Target: a band gap of 2.031 eV, within 0.080 eV, among 12 crystals of three elements. Candidates are run one by one with LDA in VASP. Before these calculations, each structure was relaxed with PBEsol. Known mean atomic masses of the candidates:

```
candidate,structure,mean atomic mass (u)
Sr2In2O5,Ima2,54
In4CuAg,I422,105
Sc4GaN5,R-3m,32
MnFePt6,Fm-3m,160
MgIn2S4,spinel,55
Ta2Zn2O7,Fd-3m,55
Ti2N2O,Cmc2_1,28
ZrHfO4,Pnc2,56
Ti2Ta4N3,C2/m,96
MnFe4Co3,Pm,57
ZrFe6Ge6,P6/mmm,66
Zn5Se2S3,R3m,58
```

Earlier results for crystals of three elements show that those with a higher mean atomic mass mostly have a smaller band gap. This guides the choice here.

MnFe4Co3 is run first and yields 0.000 eV. To bring the value up, Ti2N2O follows, whose mean atomic mass of 28 u is lower. Result: 2.036 eV. This is the crystal that was sought, and the search ends.